One candidate at a time, the minimum direct gap of 12 crystals of space group C2/m is calculated with WC in SIESTA until one comes to 3.389 eV within 0.100 eV. Before the calculations, the structures were relaxed using PBEsol.

Known values of mean atomic mass for all candidates are as follows.

```
candidate   mean atomic mass (u)
CdPb5Se6                     135
Ca5Zn2O7                      32
HfTi3O8                       38
Mg5Zn2O7                      26
CdPb5Te6                     160
MgGeO3                        29
AlInO3                        38
ZnSiO3                        28
CdPb5S6                      112
Sc3Ga2N5                      34
Sc2Si2O7                      23
ScIn2Cu3O6                    47
```

Earlier results suggest that, within crystals of space group C2/m, the minimum direct gap is mostly smaller where the mean atomic mass is higher. This informs the next choice. The search starts with AlInO3, which gives 2.482 eV. Below target. Next is Sc2Si2O7, whose mean atomic mass is lower, at 23 u. It returns 4.521 eV. A linear estimate from the last two results places the target near a mean atomic mass of 31 u. The closest remaining candidate is Ca5Zn2O7, at 32 u, which gives 3.356 eV. The result is close enough to the target, and the search among crystals stops here.